The task is to find a crystal among 15 crystals of space group Cm that contain sulfur whose density is 6.966 g/cm³. A deviation of 0.100 g/cm³ is allowed. We calculate one candidate after another with PBE+D3(BJ) in the unnamed code.

The table below lists the candidates with their known mean atomic mass.

| candidate | mean atomic mass (u) |
|---|---|
| In6TeSe2S3 | 89.2 |
| WSnTe2S2 | 103.6 |
| W2MoS6 | 72.9 |
| ZrHf2Nb2S10 | 63.6 |
| Ga6TeSe2S3 | 66.7 |
| Zr2Se3S | 75.2 |
| Ta2Re2Te3S5 | 106.5 |
| Hf2Sn2Se3S5 | 82.6 |
| GeSn2Se5S | 81.9 |
| WMoSe3S | 91.5 |
| WMo3Se6S2 | 84.1 |
| InSb3Te2Se3S | 100.4 |
| Mo3Se5S | 79.4 |
| Hf3SeS5 | 86.1 |
| W4MoS10 | 76.8 |

Earlier data on crystals of space group Cm that contain sulfur help here. In these, the density is mostly higher where the mean atomic mass is higher. This tells us which candidate to try.

The first calculation is for W4MoS10. It gives 7.348 g/cm³. Too high. We move to a lower mean atomic mass and choose W2MoS6 (72.9 u). The result is 6.982 g/cm³. The tolerance is met. We have found the crystal we were looking for.